Among 9 crystals of space group P3m1, we look for one whose minimum direct gap equals 1.98 eV within 0.08 eV. SIESTA calculates the minimum direct gap at the BLYP level for one candidate at a time. The crystal structures come from an earlier relaxation with PBE.

The table below lists the known mean atomic mass of each candidate.

| candidate | mean atomic mass (u) |
|---|---|
| ScGaN2 | 35.67 |
| Si2Ge | 42.93 |
| Cd2HgSeS2 | 94.75 |
| Zn2Cd3HgTe6 | 119.51 |
| MgZn5O6 | 37.27 |
| MgSn5O6 | 59.49 |
| ScAlN2 | 24.99 |
| SiSnC2 | 42.70 |
| ScInN2 | 46.95 |

Among crystals of space group P3m1, those with a higher mean atomic mass mostly have a smaller minimum direct gap, according to earlier results. We use this to choose the next candidate. The first candidate is Si2Ge, with a minimum direct gap of 0.55 eV. The value undershoots, so we select ScAlN2, whose mean atomic mass of 24.99 u is lower. This gives 3.18 eV. The linear estimate from the last two results points to a mean atomic mass near 33.18 u. We take ScGaN2 (35.67 u), the nearest of those left, and get 2.36 eV. From the last two results, a linear estimate gives a mean atomic mass of about 40.62 u. The closest candidate left is SiSnC2 (42.70 u), which gives 1.94 eV. This crystal satisfies the target of 1.98 eV within the tolerance, and the search closes after four runs.